### Which of the crystals of space group C2/m has the formation energy we want

Out of 14 crystals of space group C2/m, which one has a formation energy of -0.54 eV/atom, within 0.10 eV/atom? We calculate formation energy one candidate at a time with MACE-MPA-0 in MACE 0.3.16.

From earlier calculations we already know the mean nearest-neighbour distance for every candidate. The table lists them.

| candidate | mean nearest-neighbour distance (Å) |
|---|---|
| Ta6MnCoC8 | 1.87 |
| Mg2Al3GaO8 | 1.87 |
| Y2ScCu3O6 | 1.94 |
| Ni2PdPt | 2.62 |
| Mg3ZnCd2O6 | 2.14 |
| Li12IBr2Cl9 | 2.59 |
| Ca10ZnCdO12 | 2.36 |
| Cd2Sn3O8 | 2.11 |
| SnPb4Te5 | 3.25 |
| Ta2S5 | 2.32 |
| ZrHf2TiN4 | 2.22 |
| Mg4ZrHfO8 | 2.05 |
| MgCuS2 | 2.40 |
| La2Ta2O9 | 2.02 |

Earlier results for crystals of space group C2/m show that those with a larger mean nearest-neighbour distance mostly have a higher formation energy. We can use that to guide the choice.

1. The first candidate is Ni2PdPt, which gives 0.00 eV/atom.
2. Too high. Next is Ca10ZnCdO12, whose mean nearest-neighbour distance is smaller at 2.36 Å, and it gives -2.79 eV/atom.
3. A linear estimate from the last two runs points to a mean nearest-neighbour distance of around 2.57 Å. So next is Li12IBr2Cl9, at 2.59 Å, and the result is -1.80 eV/atom.

So here's where we ended up after three runs. Going by the results and the rule we searched with, the crystal we want should have a mean nearest-neighbour distance between 2.59 Å and 2.62 Å. None of the candidates we haven't tried falls in that window, though. The closest we got was Ni2PdPt, at 0.00 eV/atom.